The task is to find the biaxial strain in the (111) plane at which the in-plane stress of LiPb2IO6 (Fm-3m) reaches −2.550 GPa, within 0.500 GPa. This is determined by calculations with PBE in VASP 6.6.1. Runs are limited to -3, -1.5, +1.5 and +3 %.

The search starts at −3 %, with a result of −6.343 GPa. More stretching needs more tensile stress, and the value so far is too low. The next run accordingly uses −1.5 % and yields −2.835 GPa. This meets the target of −2.550 GPa within the tolerance, and the search stops here.